To find a crystal among 15 crystals of space group Pm with a band gap of 1.63 eV, within 0.07 eV, the candidates were calculated one by one with PBEsol+D3(BJ), using GPAW 26.7.0. Before these calculations, the structures had been relaxed using PBEsol.

The mean atomic mass of each candidate was already known and is listed in the following table.

```
candidate,mean atomic mass (u)
Al3SbAs3P,57.31
Ga3In3Sb3As2P,91.64
Ge2SiN4,32.77
In4SeS3,79.30
AlGaSbP,62.36
Al3GaAs3P,50.80
Zn2Hg4Te3Se3,129.40
Al4SeS3,35.38
Ga2SbN,68.80
AlGaIn8As10,88.22
MgZn2CdO4,41.43
Al4SbAs2P,51.31
Ga2AsN,57.09
SiGe4SnN8,39.24
Ga4SeS3,56.76
```

Earlier results for crystals of space group Pm showed that those with a higher mean atomic mass mostly had a smaller band gap, and this guided the choice of candidates.

1. The calculation for AlGaSbP, the first candidate, gave 0.34 eV.
2. As the result lay below the target, Al4SeS3 was taken next for its lower mean atomic mass of 35.38 u, and it gave 1.65 eV.

It was thus the crystal the search had aimed at, and no further candidates were examined.